Among 12 crystals of space group I-4, we search for one whose minimum direct gap equals 2.266 eV to within 0.100 eV. Each candidate is calculated in turn with r2SCAN in the unnamed plane-wave code. Earlier calculations provide the volume per atom for all of the candidates, summarised in the table that follows.

```
candidate   volume per atom (Å³)
GaInCu2Se4                  23.2
Ga2CdS4                     22.9
SrCaTiPbO6                  12.9
LiGaSiSe4                   24.9
BeAg2GeS4                   19.8
BeSO4                       11.6
ZnSiPbSe4                   29.0
MgAg2GeSe4                  25.8
YScV2O8                     11.1
Zn2SiGeSb4                  28.0
BeTeO4                      14.8
ZnCuAgSiS4                  19.3
```

Among crystals of space group I-4, a larger volume per atom has mostly gone together with a smaller minimum direct gap in earlier results, and the search makes use of this.

We begin with YScV2O8, for which the calculation gives 2.936 eV. Since the value is too high, we move to a crystal with a larger volume per atom, namely SrCaTiPbO6 at 12.9 Å³. Its result is 2.305 eV. Since this result falls within the tolerance, this is the crystal that was sought, found after two runs.